Which of 10 films that contain calcium has a work function of 2.90 eV, within 0.04 eV? The work function is calculated with PBE in VASP, one candidate at a time.

The table below lists the mean nearest-neighbour distance of every candidate, taken from earlier calculations.

```
candidate	crystal structure	film	mean nearest-neighbour distance (Å)
CaSb2(010)	–	9 Å, Ca at the surface	3.0108
CaMg2Sn2S5(100)	I4/mmm	6.0 Å	2.6435
Ca2MgPdPt(100)	Imm2	4.3 Å	2.7006
BaCaSi4(11-20)	–	8 Å, Ba at the surface	2.6263
BaCa2Si3(100)	–	8 Å, Ca at the surface	2.8237
CaLa5(010)	C2/m	3.8 Å	3.4751
Ca2Sn(001)	Pnma	4.8 Å	3.1195
Ca2LiMg(110)	Heusler	11.2 Å	3.3232
CaPd2As2(100)	I4/mmm	8.7 Å	2.6033
CaLaSb4(010)	–	9 Å, La at the surface	3.0227
```

Among films that contain calcium, earlier results show that a larger mean nearest-neighbour distance mostly goes with a smaller work function. We use this to choose the next candidate.

First, CaPd2As2(100) is calculated, giving 4.14 eV. Since the result is too high, we pick a crystal with a larger mean nearest-neighbour distance, namely Ca2LiMg(110) (3.3232 Å), and get 2.96 eV. With the value above the target, CaLa5(010) is chosen for its larger mean nearest-neighbour distance of 3.4751 Å. It yields 2.88 eV. The search among the candidates therefore ends with this crystal, whose result lies within the tolerance.